The question now is at which biaxial strain in the (001) plane the minimum optical phonon frequency of LaH2 (fluorite) reaches 758.78 cm⁻¹, to within 2.00 cm⁻¹. I answer it with PBE calculations in SIESTA. For this question I work with the settings 0, +1, +2 and +3 % only, because those are the ones at which a run can be done.

Starting at 0 %, I find 791.31 cm⁻¹.

My first run used a setting at one end of the range, and the value came out too high. That leaves settings on one side only, so I try +1 % next, which gives 782.04 cm⁻¹.

A straight line through the last two runs reaches the target at about +3.5 %. The nearest setting available is +3 %, which gives 757.52 cm⁻¹.

This is near enough to 758.78 cm⁻¹, and the search is finished.

I collect every run from the steps above in the following table, in the order in which they were made.

| strain (%) | min. optical phonon at Γ (cm⁻¹) |
|---|---|
| 0 | 791.31 |
| 1 | 782.04 |
| 3 | 757.52 |